## Finding the thickness of a film with (100) faces at which YSc2InN4 (I4/mmm) reaches a wanted minimum direct gap

At which thickness of a film with (100) faces does the minimum direct gap of YSc2InN4 (I4/mmm) reach 1.48 eV, within 0.01 eV? We answer this with r2SCAN calculations in VASP 6.6.1. Runs can be performed at 4.6, 7, 9.3 and 11.6 Å, but not at any intermediate setting.

The first calculation, at 11.6 Å, yields 1.35 eV.

Our first choice was an extreme setting, and its result was too low. All remaining candidates therefore lie on one side, and 7 Å comes next, with a result of 1.48 eV.

This matches the target of 1.48 eV within the tolerance, so the search ends.